Calculations with LDA in Quantum ESPRESSO 7.5 are used to locate the biaxial strain in the (0001) plane at which the minimum direct gap of ScInO3 (R-3) reaches 2.912 eV to within 0.008 eV. The geometries were taken from a preceding relaxation with PBEsol. Runs are limited to -1, -0.5, 0, +0.5 and +1 %, and no intermediate settings are available.

The initial calculation at 0 % yields 3.001 eV. As the result is too high and the direction of change is not yet known, a second calculation follows at −1 %. It yields 3.081 eV. Drawing a straight line through the two most recent points gives about +1.11 % for the target. The closest setting we can use is +1 %, and it yields 2.912 eV. The deviation from the target is now within the tolerance. In all, three runs were made.